This study identifies, by calculation, the share of O replaced by Se required for the formation energy of HfTa3O8 (Pmmm) to equal -2.04 eV/atom within 0.10 eV/atom. All runs use MACE-MPA-0 as implemented in MACE. Runs are available exclusively at 0, 37.5, 62.5, 87.5 and 100 %, and no intermediate settings were examined.

An initial run at 87.5 % yields -0.95 eV/atom. As the result lies above the target and the direction of change is not yet known, a second calculation is carried out at 100 %. It gives -0.72 eV/atom.

A straight line through the last two runs reaches the target at approximately 28 %. The nearest available setting, 37.5 %, gives -2.05 eV/atom. The target is reproduced within the tolerance, and the search terminates at this point.